Among 11 crystals that contain lead, the aim is to find one with a formation energy of -1.2780 eV/atom, within 0.1000 eV/atom, by calculating the formation energy with MACE-MPA-0 in MACE for one candidate after another. The mean nearest-neighbour distance of each candidate is known from earlier calculations and is listed below.

```
candidate            mean nearest-neighbour distance (Å)
Ge5Sn2Pb3 (C2)                                      2.69
Rb2PbO3 (Cmcm)                                      2.36
HfSi2PbO8 (I-4m2)                                   1.74
SrTiSnPbSe6 (F-43m)                                 2.76
SrPbS2O8 (Pmc2_1)                                   1.67
InPb2N (P6_3/mmc)                                   2.78
MgAu2Sn2Pb (R3m)                                    2.85
SrZrSnPbO6 (P4/mmm)                                 2.24
Sr2HfPbO6 (Amm2)                                    2.18
Ti2SiPb3O9 (P4/mmm)                                 2.07
Sn2PbS3 (P-3m1)                                     2.94
```

Since earlier results for crystals that contain lead show a larger mean nearest-neighbour distance mostly going with a higher formation energy, the candidates are chosen accordingly.

To begin with, MgAu2Sn2Pb is calculated and yields -0.2610 eV/atom. Next, because the value is too high, comes Rb2PbO3, whose mean nearest-neighbour distance of 2.36 Å is smaller. Its result is -1.3429 eV/atom. The crystal thus meets the target within the tolerance, and the search ended.